We calculate the electron affinity of 13 films with (11-20) faces with HSE06 in VASP, one candidate at a time, until one comes within 0.08 eV of 3.81 eV. The structures used here were relaxed beforehand with PBE.

Each candidate's band gap is known from previous calculations and is listed below.

```
candidate        crystal structure             film  band gap (eV)
In2CS(11-20)                   R3m            7.7 Å            1.2
Na3I2Cl(11-20)               P-3m1            8.8 Å            4.4
ZnAlInS4(11-20)                R3m            7.9 Å            2.5
LaCuSO(11-20)                P-6m2            4.0 Å            3.2
Rb2SnF6(11-20)               P-3m1            9.3 Å            7.1
Al3As2P(11-20)                P3m1            8.0 Å            1.9
Ge(11-20)                 P6_3/mmc  6.1 Å, H-capped            2.6
AlP(11-20)                wurtzite           11.7 Å            2.6
AlGaPN(11-20)                 P3m1            8.9 Å            1.4
Pb3SeS2(11-20)               P-3m1            4.3 Å            2.4
AlInSbAs(11-20)                R3m            8.8 Å            1.5
Hg2TeSe(11-20)                P3m1            4.6 Å            2.2
SiGe(11-20)                   R-3m  7.9 Å, H-capped            1.8
```

The search draws on a trend seen in earlier results for films with (11-20) faces: a larger band gap mostly comes with a smaller electron affinity.

Our first calculation is for AlGaPN(11-20), with a result of 4.21 eV.

That is too high, so we move to a crystal with a larger band gap: Pb3SeS2(11-20), at 2.4 eV. It gives 2.91 eV.

The last two results, joined by a straight line, point to a band gap near 1.7 eV. Running SiGe(11-20), whose band gap of 1.8 eV is the nearest among those left, gives 3.24 eV.

The result is below the target. Next is AlInSbAs(11-20), whose band gap is smaller at 1.5 eV, and it comes out at 3.78 eV.

Since the value is within the tolerance, this is the crystal the search was meant to find.